At which biaxial strain in the (001) plane does the maximum zone-centre phonon frequency without LO shift of Si3Ge4Sn (Amm2) reach 386.60 cm⁻¹, within 0.90 cm⁻¹? PBE calculations in GPAW are used to find out. Runs are available only at -3, -2, -1 and 0 %.

A first calculation at -3 % yields 404.43 cm⁻¹.

The first result, obtained at the outermost setting, exceeds the target. All remaining settings therefore lie in one direction, and the next run, with -1 %, gives 392.96 cm⁻¹.

A straight line through the last two runs reaches the target at about +0.1 %. The nearest available setting, 0 %, gives 385.99 cm⁻¹.

The value falls inside the tolerance, and the search ends here.